Using r2SCAN in the unnamed code, the ionisation energy is calculated candidate by candidate until one of the 12 films that contain germanium comes within 0.030 eV of 4.573 eV. These calculations start from structures that had already been relaxed with PBE.

The table below lists the band gap of each candidate, taken from earlier calculations.

```
candidate            crystal structure                     film  band gap (eV)
Si4Ge2SnC3(11-20)                  R3m                    3.5 Å           0.75
GeSn(11-20)                       R-3m          6.6 Å, H-capped           0.97
Si2GeC(11-20)                      R3m                    3.4 Å           0.76
MgZn3CdGeO6(10-10)                   –  10 Å, Ge at the surface           1.63
GeSn2Te2Se(11-20)                 P3m1                    8.7 Å           0.90
K2Au2GeSe4(010)                   Fddd                    7.0 Å           2.15
Ge4Sn(100)                        C2/m         18.2 Å, H-capped           0.29
K6Au6Ge3Te4Se8(010)                  –  10 Å, Te at the surface           1.56
Ge3C(11-20)                      P-6m2                    7.3 Å           0.18
AuGe2SbTe5(11-20)                 P3m1                    8.6 Å           0.46
Ge3Sn(11-20)                       R3m         10.6 Å, H-capped           0.65
Ge2Sn(11-20)                     P-3m1          6.4 Å, H-capped           1.10
```

Guided by earlier results for films that contain germanium, the search assumes that a larger band gap mostly means a higher ionisation energy. For GeSn(11-20), the first candidate, the result is 4.854 eV. With the result too high, Ge3Sn(11-20) follows, having a smaller band gap of 0.65 eV. It gives 4.570 eV. This crystal is the one that was looked for, found after two runs.